Which of 11 crystals that contain silicon has a minimum direct gap of 2.82 eV, within 0.20 eV? We calculate the minimum direct gap one candidate at a time with PBE in CP2K.

Below, each candidate is given with its mean nearest-neighbour distance from prior calculations.

| candidate | mean nearest-neighbour distance (Å) |
|---|---|
| ScAlSi2O7 (C2) | 1.70 |
| TiSi3O8 (Immm) | 1.80 |
| WSi3O8 (C2) | 1.65 |
| TiSiO4 (P2_1) | 1.69 |
| SrSiN2 (P2_1/c) | 1.96 |
| Si7Ge8Sn (P-4m2) | 2.45 |
| TiNiSi (half-Heusler) | 2.42 |
| HfSiO4 (P2_1) | 1.68 |
| HfSiGeO6 (P2) | 1.71 |
| SiGe2 (I4_1/amd) | 2.44 |
| ZrSi2GeO8 (P3) | 1.67 |

Guided by earlier results for crystals that contain silicon, in which the minimum direct gap is mostly smaller where the mean nearest-neighbour distance is larger, the search proceeds accordingly.

1. For Si7Ge8Sn, the first candidate, the minimum direct gap comes out as 0.40 eV.
2. The value is too low. Next comes SrSiN2, with a smaller mean nearest-neighbour distance of 1.96 Å, giving 3.06 eV.
3. The result exceeds the target. We turn to TiNiSi, whose mean nearest-neighbour distance is larger at 2.42 Å, and obtain 1.33 eV.

Within the candidate set, the search yields no hit. The expected mean nearest-neighbour distance of the wanted crystal, inferred from the results and the guiding rule, lies between 1.96 Å and 2.42 Å. No untried candidate falls in this range. The closest computed value is 3.06 eV, for SrSiN2.